This memo tracks a search through 17 crystals that contain zirconium for a formation energy of -0.94 eV/atom, within 0.09 eV/atom. Each candidate is run separately with SevenNet-0+D3(BJ) in SevenNet.

Earlier calculations give the following mean nearest-neighbour distance for each candidate.

```
candidate    structure  mean nearest-neighbour distance (Å)
ZrHfTi2O8          I-4                                 1.90
Zr2HfSiO8         Pmm2                                 2.00
Zr2N2O          I4/mmm                                 2.05
Ba2ZrHfO6       P4/mmm                                 2.27
ZrHf2SnSe8       I-42m                                 2.73
Zr2HfTiS8        I-42m                                 2.48
Sr2ZrSnO6         Amm2                                 2.20
Zr2HfTiSe8       I-42m                                 2.61
ZrTi3S7O            Cm                                 2.23
BaZr2O5           C2/m                                 2.12
Sc4ZrTi2O12        R-3                                 2.00
Zr2HfTiO8        I-42m                                 1.99
ZrS2         CdI2 type                                 2.56
ZrHfTi2Se8        Cmm2                                 2.54
ZrGePb2O6         I4mm                                 2.08
ZrHfO4          P2_1/m                                 2.07
MgSc2ZrO6       P4/mmm                                 2.14
```

Within crystals that contain zirconium, the formation energy is mostly higher when the mean nearest-neighbour distance is larger, based on earlier results. We lean on that here.

We start with Zr2HfTiO8. Its formation energy is -3.39 eV/atom. We fell short, so the next pick has a larger mean nearest-neighbour distance. That is Zr2HfTiSe8, with 2.61 Å, giving -1.15 eV/atom. Linear estimate from the last two results: a mean nearest-neighbour distance of about 2.67 Å. Among the candidates left, ZrHf2SnSe8 is closest (2.73 Å) and gives -1.00 eV/atom. This crystal fits the requirement, which wraps up the search after three runs.